Which of 9 crystals of three elements had an exciton binding energy of 1.14 eV, to within 0.02 eV, was determined by calculating one candidate at a time with HSE06+BSE in VASP 6.6.1. Before these calculations, all structures had been relaxed using r2SCAN. Before the search, the refractive index at 589 nm with excitons of each candidate was known from earlier calculations. The values were these.

<table>
<tr><th>candidate</th><th>structure</th><th>refractive index at 589 nm, with excitons</th></tr>
<tr><td>Ca3MgO4</td><td>Pmmm</td><td>1.919</td></tr>
<tr><td>ZrSiO4</td><td>I4_1/amd</td><td>2.039</td></tr>
<tr><td>BaMgC4</td><td>Cmmm</td><td>1.981</td></tr>
<tr><td>MgHfO3</td><td>R3c</td><td>2.051</td></tr>
<tr><td>Li3SbO4</td><td>P-43n</td><td>1.948</td></tr>
<tr><td>ZrHf3O8</td><td>P1</td><td>2.276</td></tr>
<tr><td>AlAgO2</td><td>P6_3/mmc</td><td>2.464</td></tr>
<tr><td>ScPO4</td><td>I4_1/amd</td><td>1.936</td></tr>
<tr><td>CaCdF4</td><td>P4/mmm</td><td>1.610</td></tr>
</table>

In earlier results for crystals of three elements, those with a higher refractive index at 589 nm with excitons had mostly shown a smaller exciton binding energy. The candidates were selected on this basis. The first candidate was AlAgO2, with an exciton binding energy of 0.32 eV. This was too low, so a crystal with a lower refractive index at 589 nm with excitons came next: CaCdF4, with 1.610. It gave 1.13 eV. This crystal was the one sought, and no further candidates were examined.